### Which of the crystals that contain iron has the wanted Debye temperature

Which of 16 crystals that contain iron has a Debye temperature of 489 K, within 8 K? We answer this by calculating the Debye temperature with PET-OMat-S in UPET, one candidate after the other.

We start from the mean nearest-neighbour distance of the candidates, taken from earlier calculations and collected in the table below.

| candidate | structure | mean nearest-neighbour distance (Å) |
|---|---|---|
| Fe4Te3S5 | R3 | 2.349 |
| MnFeNi2 | P4mm | 2.484 |
| FePd6Pt | Cmcm | 2.734 |
| MnFe6CoPt2 | P4mm | 2.513 |
| LiZnFe2As2 | Pmma | 2.427 |
| AlFeNiIr | Pmmm | 2.580 |
| Fe2Ni2Ru | I4mm | 2.525 |
| FeCuBC | Amm2 | 1.856 |
| MnFeCo3Ni3 | P4mm | 2.483 |
| FeCoPt2 | Pmm2 | 2.611 |
| MnFeCo2Ni2Pt2 | P4mm | 2.516 |
| Fe5Ni3 | C2 | 2.447 |
| RbFeTe2 | C2/c | 2.842 |
| MnFeCoNi | P4mm | 2.455 |
| Fe4CoPd5 | P4/mmm | 2.676 |
| FeCo3Pt2 | P3m1 | 2.526 |

The search is guided by a trend seen in earlier results for crystals that contain iron. Those with a larger mean nearest-neighbour distance mostly have a lower Debye temperature.

The search begins with Fe4Te3S5, whose Debye temperature is 475 K. That is too low, so the next candidate has a smaller mean nearest-neighbour distance: FeCuBC, with 1.856 Å. It gives 482 K. Since this matches 489 K within the tolerance, the search ends with this crystal.